This entry records a search for the biaxial strain in its plane that brings the film height of Al2GaIn3Se6 (single layer) to 5.062 Å, with a tolerance of 0.004 Å. Each run uses PBEsol in GPAW. Calculations are available only at 0, +0.75, +1.5 and +2.25 %.

A first run at 0 % yields 5.122 Å. A value above the target from the first run, taken at an end of the range, leaves only one direction open. Next in that direction is +0.75 %, with a result of 5.093 Å. On a linear estimate from the two latest runs, the target lies near +1.55 %. The nearest setting is +1.5 %, giving 5.064 Å. That is close enough to the target of 5.062 Å, and the search stops after three runs.